### Solution: choosing the biaxial strain in the (11-20) plane that gives ZnCoTe2 (P3m1) its wanted maximum atomic spin moment

Question: which biaxial strain in the (11-20) plane gives ZnCoTe2 (P3m1) a maximum atomic spin moment of 1.732 μB, within 0.003 μB? It is answered by runs with PBE in VASP. Only the following settings are available: -1.5, -0.75, 0, +0.75 and +1.5 %.

A first calculation at 0 % yields 1.707 μB.

The result lies below the target. To find the direction, a second run is made at +0.75 %: 1.726 μB.

Since the last step helped but fell short, +1.5 % comes next. It gives 1.741 μB.

Neither +0.75 % nor +1.5 % gives a result within the tolerance, although the target of 1.732 μB lies between them and no setting exists in between. The nearer one is +0.75 %, which gives 1.726 μB. Interpolating linearly, the target would be reached at about +1.05 %.